This search targets a shortest interatomic distance of 2.240 Å, within 0.002 Å, for Si3P4 (I-43d), varying the pressure. All runs use PBE in the unnamed code. Runs can be performed at -2, -1, 0, 0.3, 0.7, 1.5, 3, 5, 7.5 and 10 GPa, and at no other setting.

The first run, at 5 GPa, gives 2.253 Å.

It is known that pressure usually brings the atoms closer together. As the value was too high, the search moved to 10 GPa, and the result was 2.239 Å. The deviation from the target is within the tolerance. The search therefore ends.